Finding a crystal with a chosen volume per atom among crystals of four elements

Search over 16 crystals of four elements for a volume per atom of 40.2 Å³, within 0.8 Å³. One PET-MAD-S 1.6 calculation per candidate, run in UPET. The table lists the mean atomic mass, known beforehand, for each candidate.

```
candidate,mean atomic mass (u)
WMoP3N (Cm),64.45
Ga7Sb2As4P (R3m),75.87
Ti2NbWO8 (Cm),41.71
Sr4AlIn3Sn4 (P3m1),99.73
Ba2SrSeO6 (R-3),53.72
GaBPN (Cm),31.38
Al2GaAs2P (P3m1),50.75
Cs2Au2I5Br (Fmm2),137.42
VCo2MoSi2 (Pmn2_1),53.49
BaSrTi2O6 (P4/mmm),41.67
K3Cr2AgO8 (P-3m1),32.65
Ba2GeSnF12 (C2/m),43.37
SrIn2SbP (P6_3mc),94.00
Sn2Pb2SeS3 (R3m),103.37
Sr2MgGe2O7 (P-42_1m),38.07
AlNiPtAs (Pmn2_1),88.92
```

Earlier results for crystals of four elements show that those with a higher mean atomic mass mostly have a larger volume per atom. This guides the choice of the next candidate. First candidate: GaBPN, volume per atom 12.1 Å³. Too low. Cs2Au2I5Br, whose mean atomic mass is 137.42 u, is higher in mean atomic mass and gives 40.4 Å³. This crystal meets the target within the tolerance. The search stops here.